The question is at which biaxial strain in the (0001) plane the strain normal to the plane of SiC (R3m) reaches −0.323 %, within 0.030 %. Calculations with MACE-MPA-0+D3(BJ) in MACE are used to answer it. Only the settings -1.6, -0.8, +0.8 and +1.6 % were available for the calculations.

The initial run at −0.8 % returned 0.171 %. Given that a crystal that is stretched in a plane usually gets thinner across it, a value that is too high indicates on which side the next setting should lie. Accordingly, +0.8 % was chosen and gave −0.167 %.

According to a linear estimate based on the last two runs, the target lies at about +1.54 %. The nearest possible setting is +1.6 %, and it gave −0.332 %. The target is thus met within the tolerance, and the search concludes.